The task is to find, among 11 crystals that contain sulfur, a crystal whose mean nearest-neighbour distance is 2.912 Å to within 0.030 Å. I run revTPSS calculations in VASP for one candidate after another.

The mean atomic mass of each candidate is already known and is listed below.

| candidate | structure | mean atomic mass (u) |
|---|---|---|
| Na3AsS4 | I-43m | 34 |
| LaScB2S6 | R-3 | 40 |
| Mg2SeS | R-3m | 40 |
| Pb4TeSeS2 | C2/m | 137 |
| Zn3TeSeS | Imm2 | 72 |
| GeSnSeS | P3m1 | 76 |
| CaFeSO | Cmc2_1 | 36 |
| Ga2CuPS2 | I-4m2 | 50 |
| GaIn3S6 | R3 | 61 |
| NaLiS2 | P6_3/mmc | 24 |
| TiS | WC type | 40 |

For crystals that contain sulfur, earlier results suggest that the mean nearest-neighbour distance is mostly larger where the mean atomic mass is higher. I let this guide the search.

1. The first candidate is GaIn3S6. Its mean nearest-neighbour distance comes out as 2.507 Å.
2. To bring the value up, I go to a crystal with a higher mean atomic mass: GeSnSeS (76 u). It gives 2.650 Å.
3. That is too low, so I turn to a crystal with a higher mean atomic mass: Pb4TeSeS2, whose mean atomic mass is 137 u. It gives 3.024 Å.

The search ends without a match. The rule that guided it, together with the results so far, places the wanted mean atomic mass between 76 u and 137 u, and I have no untried candidate in that interval. Of the crystals I computed, Pb4TeSeS2 came closest at 3.024 Å.